We wanted to find the biaxial strain in the (0001) plane at which the maximum atomic spin moment of FeCo3S8 (R-3) came to 0.847 μB, within 0.004 μB, and answered this with PBE calculations in GPAW 26.7.0 with local orbitals. The available settings were -2, -1, 0, +1 and +2 %, and no calculations were made between or beyond them.

At 0 %, the first calculation gave 0.825 μB. As the first value was too low and its trend unknown, a second run was made at +2 %, which gave 0.861 μB. Drawing a straight line through the last two results, we estimated the target at about +1.2 %. We ran at +1 %, the nearest available setting, and obtained 0.844 μB. The result was close enough to 0.847 μB, within the tolerance, and the search stopped here.